Target: a density of states near the Fermi level of 0.40 states/eV per atom, within 0.02 states/eV per atom. Candidates: 12 crystals with the Heusler structure. Method: rSCAN in GPAW 26.7.0, one candidate per run. The mean atomic mass is already known for every candidate:

| candidate | mean atomic mass (u) |
|---|---|
| NbWMo2 | 117 |
| TaNbW2 | 160 |
| HfInCu2 | 105 |
| LiIn2Rh | 85 |
| LiAl2Rh | 41 |
| LiGa2Rh | 62 |
| LiPd2Si | 62 |
| TaWMo2 | 139 |
| NbAlRu2 | 81 |
| ScInCu2 | 72 |
| TiTaW2 | 149 |
| LiPd2Pb | 107 |

In earlier results for crystals with the Heusler structure, those with a higher mean atomic mass mostly have a higher density of states near the Fermi level. The choice of candidate follows this trend.

The first run, on ScInCu2, yields 0.34 states/eV per atom. Below the target. Next is NbAlRu2, whose mean atomic mass is higher at 81 u, giving 0.04 states/eV per atom. Contrary to the rule, the result for NbAlRu2 is further from the target. Other factors besides the mean atomic mass play a part, and the search proceeds. Since the result lies below the target, TaWMo2 comes next, with a higher mean atomic mass of 139 u. Its value is 0.43 states/eV per atom. This is too high, so the next candidate has a lower mean atomic mass: NbWMo2, at 117 u. It gives 0.45 states/eV per atom. For NbWMo2, the result moved away from the target. The mean atomic mass is only a rough guide, and another candidate comes next. Since the result lies above the target, LiPd2Pb comes next, with a lower mean atomic mass of 107 u. Its value is 0.40 states/eV per atom. The search ends here. This crystal meets the target of 0.40 states/eV per atom.